Tuning the electron affinity of Bi4Sb2Te9 (single layer) by share of Te replaced by S

The aim is to find the share of Te replaced by S at which Bi4Sb2Te9 (single layer) has an electron affinity of 4.32 eV, to within 0.04 eV. Calculations were carried out with HSE06@PBE in GPAW. All calculations start from structures relaxed with PBEsol. The setting may take the values 0, 22.2, 88.9 and 100 % and no others.

The search begins at 88.9 %, where the result is 4.90 eV. A second run at 0 % is needed to find the direction, since the value so far is too high. It returns 4.11 eV. According to a straight line through the last two values, the target should be met at roughly 24 %. The run at 22.2 %, the nearest setting available, gives 4.31 eV. This value meets the target within the tolerance, and the search is therefore complete.